I looked for one of 11 crystals of the Cu3Au type with a lattice parameter a of 3.81 Å within 0.06 Å, calculating the candidates one by one with LDA in CP2K 2026.2.

Here are the candidates with their mean atomic mass, which we already know:

| candidate | mean atomic mass (u) |
|---|---|
| TiZn3 | 61 |
| Ni3Si | 51 |
| La3Sn | 134 |
| LaBi3 | 191 |
| YIn3 | 108 |
| YGa3 | 75 |
| Al3Cu | 36 |
| YAl3 | 42 |
| La3Pb | 156 |
| Mn3Ge | 59 |
| Ni3Sb | 74 |

Within crystals of the Cu3Au type, earlier results point to a larger lattice parameter a for those with a higher mean atomic mass in most cases, so I used that as a guide.

The search began with La3Pb, giving 4.98 Å.

That is too high, so the next candidate had a lower mean atomic mass: Ni3Si, at 51 u. It gave 3.43 Å.

Fitting a straight line to the last two results gives a mean atomic mass of 77 u or so for the target. Among the rest, YGa3 is closest at 75 u, and its value came to 4.17 Å.

A linear estimate from the last two points suggests a mean atomic mass of roughly 63 u. The closest remaining candidate is TiZn3 at 61 u, which gave 3.81 Å.

So this is the crystal in question, and the search ended after four runs.